At which strain along [111] under uniaxial stress does the lattice thermal conductivity at 300 K of ZnS (zinc blende) equal 39.7 W/(m K), within 0.1 W/(m K)? Calculations with PBEsol in VASP settle it. Settings are fixed in advance. They are -1, -0.5, 0, +0.5 and +1 %, and runs are possible at these only.

First run: at 0 %, the value is 41.1 W/(m K). The value is too high. With only one run, the right direction is unclear. The second run, at -1 %, gives 41.5 W/(m K). Wrong direction. The next run goes to the other side, at +1 %. It gives 39.7 W/(m K). That is close enough to 39.7 W/(m K). No further runs are needed.